### Adjustment of biaxial strain in the (10-10) plane to set the volume per atom of HfSiO4 (P-6m2)

The aim was to find the biaxial strain in the (10-10) plane at which the volume per atom of HfSiO4 (P-6m2) reached 23.27 Å³, within 0.03 Å³. This was answered with PBEsol calculations in the unnamed plane-wave code. The set of settings was fixed in advance at -2, -1, 0, +1 and +2 %, so runs could be made at these values only.

A first run at 0 % gave 22.99 Å³. The next setting, +1 %, was chosen on the side indicated by the fact that stretching a crystal usually gives it more volume, as the value so far was too low. It gave 23.15 Å³. From the last two runs, a linear estimate pointed to about +1.8 %. At +2 %, the nearest setting available, the result was 23.29 Å³. That met the target of 23.27 Å³ within the tolerance, so the search stopped.